Finding the share of Ge replaced by Si that gives Ge2CO2 (I-4m2) a desired lattice parameter a

This section seeks the share of Ge replaced by Si at which Ge2CO2 (I-4m2) attains a lattice parameter a of 3.005 Å, to within 0.009 Å, using PBE+D3(BJ) as implemented in GPAW. Calculations are available only at 0, 25, 50, 75 and 100 %, so the answer can be given only in terms of these settings.

The first setting tried is 50 %, which gives 3.051 Å. Since the result is too high and the direction of change is not yet known, a second run is carried out at 100 %, which yields 2.952 Å. A linear estimate based on the last two runs puts the target near 73 %. Since the closest setting available is 75 %, the run is made there, with a result of 3.000 Å. This falls within the tolerance around the target of 3.005 Å, so the search closes after three runs.

The table below summarises these runs, each listed in its place in the sequence of the work.

| share replaced (%) | a (Å) |
|---|---|
| 50 | 3.051 |
| 100 | 2.952 |
| 75 | 3.000 |